Task: search 14 crystals that contain antimony for a density of 6.632 g/cm³ within 0.100 g/cm³, running SevenNet-l3i5+D3(BJ) in SevenNet 0.13.0 for one candidate at a time. Each candidate's mean atomic mass is available from the start:

\begin{tabular}{lr}
\hline
candidate & mean atomic mass (u) \\
\hline
Al2SbPO8 (P222) & 27.9 \\
BiSb3S6 (R3m) & 76.7 \\
InSbTeSe2 (R3m) & 104.4 \\
HgSb2O6 (P-31m) & 60.0 \\
Al4SbAs3 (P3m1) & 56.8 \\
RbSbF6 (R-3) & 40.2 \\
GaSbTeSe2 (R3m) & 95.4 \\
Sb4Te4SeS (Pm) & 110.8 \\
BiSb3Br4O4 (I4mm) & 79.8 \\
BiSbTe2 (P3m1) & 146.5 \\
SnSb2Te2Se2 (R3m) & 110.8 \\
Na2NbSbO6 (R-3) & 35.7 \\
TaSbO5 (I4mm) & 54.7 \\
Y3SbO6 (R3) & 48.4 \\
\hline
\end{tabular}

Earlier results for crystals that contain antimony show mean atomic mass and density mostly rising together: a higher mean atomic mass, a higher density. The next candidate is chosen accordingly. First, Na2NbSbO6. Its density comes out as 4.989 g/cm³. Since the value is too low, BiSb3Br4O4 follows, its mean atomic mass being higher at 79.8 u. It yields 6.574 g/cm³. BiSb3Br4O4 gives 6.574 g/cm³, close enough to 6.632 g/cm³. Two runs were needed.